Screening of crystals of two elements for a target mean nearest-neighbour distance

Calculations with WC in SIESTA are made, candidate by candidate, to find which of 10 crystals of two elements reaches a mean nearest-neighbour distance of 2.87 Å within 0.01 Å.

The table below lists the known mean atomic mass of each candidate.

```
candidate,mean atomic mass (u)
PdSi2 (I4/mcm),54.20
InAu3 (Fm-3m),176.43
Al3Pd2 (P-3m1),58.76
MoSn (P6_3mc),107.33
InCu3 (P-3m1),76.36
AlCu (CsCl type),45.26
V2O5 (I4/mmm),25.98
SbF3 (Fm-3m),44.69
Ga2Cu (CdI2 type),67.66
Cu3Ag (I4/mmm),74.63
```

The choice is guided by earlier results for crystals of two elements, in which a higher mean atomic mass mostly came with a larger mean nearest-neighbour distance.

For AlCu, the first candidate, a mean nearest-neighbour distance of 2.56 Å is obtained. As the last value lies below the target, MoSn, with a higher mean atomic mass of 107.33 u, follows. It yields 2.65 Å. With the result too low, InAu3 is calculated next, as its mean atomic mass of 176.43 u is higher. The value obtained is 2.87 Å. This result is close enough to 2.87 Å, and the crystal is taken as the one sought. In total, three runs were made.